We ask at which pressure the volume per atom of Y3ZnTlP4 (P-43m) reaches 28.87 Å³, within 0.09 Å³, and answer this with r2SCAN calculations in the unnamed plane-wave code. Runs are available at 0, 1, 2 and 3 GPa and at no other settings.

A first run at 0 GPa returns 30.19 Å³.

The value so far is too high. Since pressure lowers the volume per atom, the next run moved to 1 GPa, which gave 29.51 Å³.

Following a straight line through the two most recent runs, we expect the target around 1.9 GPa. At 2 GPa, the nearest available setting, we obtain 28.89 Å³.

At 2 GPa we obtain 28.89 Å³, close enough to 28.87 Å³, and the search ends after three runs.